The aim is to find which of 13 crystals of space group Pmn2_1 has a maximum zone-centre phonon frequency without LO shift of 1025 cm⁻¹ to within 30 cm⁻¹. Candidates are taken one at a time and calculated with PET-OMat-S in UPET 0.3.1. Each candidate's mean atomic mass is already available and is shown in the table.

| candidate | mean atomic mass (u) |
|---|---|
| CdGeB2C | 44 |
| VMo2N3 | 47 |
| Ir2B3C | 71 |
| AlNiPtAs | 89 |
| CrCo2ReP2 | 70 |
| Al2NiPt | 77 |
| Pt2GePb | 167 |
| BaCaH4 | 30 |
| IrGeP | 99 |
| CoPdGe2 | 78 |
| TaNiSi2 | 74 |
| Os2B3C | 71 |
| FeBiI | 131 |

In crystals of space group Pmn2_1, as earlier results show, the maximum zone-centre phonon frequency without LO shift mostly decreases as the mean atomic mass becomes higher. This served as our guide in the search. Our first candidate, CoPdGe2, gives a maximum zone-centre phonon frequency without LO shift of 270 cm⁻¹. The result is below the target. We therefore pick BaCaH4, whose mean atomic mass is lower at 30 u, and obtain 1007 cm⁻¹. This is the crystal we were looking for, so the search ends here.